Which of the 8 crystals with the Heusler structure reaches a density of states near the Fermi level of 0.371 states/eV per atom, within 0.020 states/eV per atom? We answer this by calculating candidates one at a time with v2-sregTM in VASP 6.6.1. Before these calculations, the structures had already been relaxed with r2SCAN. The following table lists the mean atomic mass of each candidate, known before the search.

| candidate | mean atomic mass (u) |
|---|---|
| Ti2CuMo | 63.8 |
| AuPd2Sn | 132.1 |
| LiPd2Sn | 84.6 |
| NiPd2Sn | 97.6 |
| AgPd2Sn | 109.9 |
| Ti2RuMo | 73.2 |
| Ti2AlMo | 54.7 |
| Ti2NiMo | 62.6 |

Earlier results for crystals with the Heusler structure show that those with a higher mean atomic mass mostly have a lower density of states near the Fermi level. We use this to guide the choice of candidates.

The first candidate is NiPd2Sn, and its density of states near the Fermi level comes out as 0.584 states/eV per atom. The target lies lower, so we went to a crystal with a higher mean atomic mass: AuPd2Sn, at 132.1 u, which gives 0.384 states/eV per atom. The result lies close enough to 0.371 states/eV per atom, which makes this crystal the one we wanted. The search ended after two runs.